## Search over biaxial strain in the (001) plane for a target volume per atom of Mo2TeSe2S (P2_1/m)

The target is a volume per atom of 21.9 Å³ for Mo2TeSe2S (P2_1/m), with a tolerance of 0.1 Å³. The setting varied is biaxial strain in the (001) plane, and each point is calculated with r2SCAN+D3(BJ) in VASP 6.6.1. Calculations are available only at -1.2, 0, +1.2 and +2.4 %.

The search begins at 0 %, with a result of 21.5 Å³.

The current value is too low. It is known that stretching a crystal usually gives it more volume. Accordingly, +1.2 % comes next and yields 21.9 Å³. That matches the target of 21.9 Å³ within the tolerance, and the search stops here.